Which biaxial strain in the (010) plane brings the density of MgZn3O4 (Pm) to its target value

Using PET-OMAD-S in UPET, we searched for the biaxial strain in the (010) plane that brings the density of MgZn3O4 (Pm) to 5.010 g/cm³, with a tolerance of 0.008 g/cm³. The calculations could only be carried out at -0.75, 0, +0.75 and +1.5 %, so the answer has to be read from these settings.

We began at 0 % and obtained 4.992 g/cm³.

The value obtained so far was too low, and since stretching a crystal usually lowers its density, the search moved to −0.75 %, which gave 5.030 g/cm³.

The search ended without a setting that meets the tolerance. The target of 5.010 g/cm³ lies between the results for the neighbouring settings −0.75 % and 0 %, but neither comes close enough, and the nearer of the two is 0 % with 4.992 g/cm³. A straight line between the two results reaches the target at about −0.36 %.